Screening of crystals that contain iridium for a chosen Fermi velocity

Among 11 crystals that contain iridium, we search for one with a Fermi velocity of 3.0 ×10⁵ m/s within 0.2 ×10⁵ m/s. Candidates are computed one by one using WC in Quantum ESPRESSO 7.5. Prior to these calculations, the geometries were relaxed using PBEsol.

Known values of mean atomic mass for all candidates are given in the following table.

\begin{tabular}{lr}
\hline
candidate & mean atomic mass (u) \\
\hline
InPt2Ir (P4/mmm) & 174.30 \\
IrRu (R-3m) & 146.64 \\
CuIrSbAs (P3m1) & 113.11 \\
Co2NiIr (P-6m2) & 92.19 \\
PtIrSi (half-Heusler) & 138.46 \\
CoPtIrRu (P4mm) & 136.83 \\
Ti2CuIr (P4/mmm) & 87.88 \\
CuIr (Cmmm) & 127.88 \\
CuIr (Pmmn) & 127.88 \\
Co2NiIr (P4/mmm) & 92.19 \\
Al2CoIr (P4/mmm) & 76.28 \\
\hline
\end{tabular}

Among crystals that contain iridium, a higher mean atomic mass has mostly gone with a higher Fermi velocity in earlier results. The choice of candidates follows this trend.

We begin with IrRu, obtaining 6.5 ×10⁵ m/s.

A lower mean atomic mass is needed, and CuIrSbAs (113.11 u) is calculated next, returning 5.3 ×10⁵ m/s.

Since the value is too high, Ti2CuIr is tried next, having a lower mean atomic mass of 87.88 u. It yields 2.1 ×10⁵ m/s.

A higher mean atomic mass is needed, and Co2NiIr (P-6m2) (92.19 u) is calculated next, returning 2.9 ×10⁵ m/s.

The result matches the target of 3.0 ×10⁵ m/s, so this crystal is the one sought.